Finding the pressure that gives SiS2 (P3_221) a chosen lattice parameter c

For SiS2 (P3_221), we look for the pressure that gives a lattice parameter c of 6.61 Å within 0.01 Å. The lattice parameter c is calculated with PBEsol, using VASP 6.6.1. Only the following settings can be used in a run: 0, 1.5, 3 and 4.5 GPa.

The first run, at 0 GPa, gives 6.76 Å.

At this point the result is too high. It is known that pressure usually shortens the lattice parameters. Applying this, the next setting is 3 GPa, and the run gives 6.66 Å.

A straight line through the last two runs reaches the target at about 4.5 GPa. The nearest available setting is 4.5 GPa, and it gives 6.61 Å.

This lies within the tolerance around the target, and the search is complete after three runs.

For reference, the runs described so far are given below in the order of calculation.

```
pressure (GPa)  c (Å)
0                6.76
3                6.66
4.5              6.61
```